The minimum direct gap of ZrIn2F6 (C2/m) should come to 3.349 eV (tolerance 0.004 eV). The strain along [100] under uniaxial stress is varied, and each setting is calculated with r2SCAN in the unnamed plane-wave code. The available settings are -2, -1, 0, +1 and +2 %, and no others can be run.

At 0 % the result is 3.327 eV. The value is below the target. To learn the direction, −2 % is tried next and gives 3.281 eV. Straight-line estimate: +1.0 %. The run at +1 %, nearest to it, yields 3.351 eV. With 3.351 eV at +1 %, the search ends.

All runs described above are listed below in the order they were made.

```
strain (%)	minimum direct gap (eV)
0	3.327
-2	3.281
1	3.351
```